There are 13 point defects in crystals that contain silicon to choose from, and the aim is a substitution energy of 2.03 eV, within 0.09 eV. Each candidate's substitution energy is computed separately at the SevenNet-l3i5 level in SevenNet.

The table below lists the change in volume per atom of each candidate, taken from calculations carried out previously.

| candidate | crystal structure | defect | change in volume (%) |
|---|---|---|---|
| Cu2HgSiTe4 | I-42m | Sb-doped, cell of 40 atoms | 1.741 |
| Si3Ge | P3m1 | Sb-doped, cell of 36 atoms | 1.561 |
| NiRuSi | Pm | Mn-doped, cell of 24 atoms | 0.570 |
| W3MoSi8 | Pmmm | Al-doped, cell of 24 atoms | 0.756 |
| HfSi2 | Fddd | V-doped, cell of 36 atoms | −1.783 |
| Nb3Si | Pm-3n | Sb-doped, cell of 32 atoms | 1.632 |
| Ta2Si | antifluorite | B-doped, cell of 24 atoms | −1.852 |
| Si2Ge3Sn | P3m1 | Sb-doped, cell of 24 atoms | 1.813 |
| NbSiC2 | P3m1 | In-doped, cell of 36 atoms | 1.055 |
| SiO2 | R32 | Al-doped, cell of 27 atoms | 3.702 |
| SnGeSiC | P3m1 | As-doped, cell of 36 atoms | −0.554 |
| SiC | Pmm2 | B-doped, cell of 48 atoms | 0.559 |
| CaIn2Si2 | Cmm2 | Ge-doped, cell of 30 atoms | 0.003 |

Which candidate to try is decided with reference to point defects in crystals that contain silicon, for which earlier work shows that a larger change in volume per atom is mostly accompanied by a higher substitution energy. For B-doped SiC, the first crystal calculated, the substitution energy is −1.78 eV. The value lies below the target, and Al-doped SiO2, whose change in volume per atom of 3.702 % is larger, is tried next. The result is 2.06 eV. This is the crystal that was looked for, and no further candidates need be examined.